The biaxial strain in the (001) plane that gives HfO2 (Pca2_1) a chosen effective electron mass

At which biaxial strain in the (001) plane does the effective electron mass of HfO2 (Pca2_1) reach 1.938 mₑ? A deviation of 0.010 mₑ is allowed. The runs use PBE in VASP. The settings at which a calculation may be performed are restricted to -2, -1, 0 and +1 %.

The first run is at −1 %. It gives 2.078 mₑ. The value is too high. With one run, the direction is open. A second run at +1 % yields 1.944 mₑ. The value is close enough to the target. No further runs are needed.